At which biaxial strain in the (001) plane does the in-plane stress of AgO (P4_2/mmc) reach -0.80 GPa, within 0.20 GPa? We answer this with PBEsol calculations in VASP. The choice is limited to -1.6, -0.8, +0.8 and +1.6 %, the only settings at which runs can be made.

We start at +1.6 % and get 1.76 GPa. Because more stretching needs more tensile stress, a value that is too high points to -0.8 %. That run gives -0.84 GPa. The search is done: -0.8 % gives -0.84 GPa, close enough to -0.80 GPa. It took two runs. Between the runs, exactly -0.80 GPa would lie at about -0.763 %, by interpolation.